At which biaxial strain in the (10-10) plane does the maximum zone-centre phonon frequency without LO shift of ZrBeSi (P6_3/mmc) reach 693.2 cm⁻¹, within 1.0 cm⁻¹? Calculations with PBEsol in VASP answer this. Calculations can be done for -1.5, -0.75, 0, +0.75 and +1.5 % and for no other setting.

First run: at 0 %, the value is 676.4 cm⁻¹. Too low so far. To find the direction, we try +0.75 %. The result is 674.7 cm⁻¹. The last step went the wrong way. The next run is at -0.75 %, on the other side. It gives 683.5 cm⁻¹. The last change was in the right direction. It was too small, so -1.5 % comes next. It yields 692.5 cm⁻¹. The result lies within the tolerance. No further runs are needed.

Here are the runs described above, listed in the order made.

```
strain (%)  max. phonon at Γ, no LO shift (cm⁻¹)
0                                          676.4
0.75                                       674.7
-0.75                                      683.5
-1.5                                       692.5
```